Target mean nearest-neighbour distance: a search over crystals of three elements

We search 14 crystals of three elements for a mean nearest-neighbour distance of 1.97 Å, within 0.04 Å. Each candidate is calculated in turn with PBEsol in VASP. We already have the mean atomic mass for every candidate, as follows.

```
candidate	structure	mean atomic mass (u)
Zn2PI	R-3m	72
NdBrO	P4/nmm	80
Si3SnC4	P-43m	31
BeAgSb	P6_3mc	80
BaMnO3	R-3m	48
NaVSe2	R-3m	58
TaGa2Ni	I4/mmm	95
Si3Sn3N8	R3	39
Mg3SeS2	Cmcm	36
CrTeO6	P4/mbm	34
Al3NiCu8	I-4m2	54
Zr2CuPt	P4/mmm	110
MnCdTe2	R3m	106
NiCu5Sn2	Amm2	77
```

Among crystals of three elements, earlier results link a higher mean atomic mass to a larger mean nearest-neighbour distance in most cases. We use this to choose.

Zn2PI is calculated first. The mean nearest-neighbour distance is 2.62 Å. The value is above the target, so we pick a lower mean atomic mass. Si3SnC4 has 31 u and gives 1.94 Å. That is within the tolerance, so this crystal is the one sought. The search took two runs.